ZrHfO4 (P-4m2): determination of the strain along [110] under uniaxial stress that yields a specified transverse strain

At which strain along [110] under uniaxial stress does ZrHfO4 (P-4m2) attain a transverse strain of -0.134 %, within 0.030 %? The question was addressed by a series of PBEsol calculations in VASP. Calculations are available only at -1.6, -0.8, +0.8 and +1.6 %.

An initial calculation at +1.6 % resulted in -0.299 %.

As the result is too low and a crystal that is stretched in one direction usually shrinks across it, the search was moved accordingly. With +0.8 %, -0.155 % was obtained. With this result inside the tolerance, the search was concluded after two runs.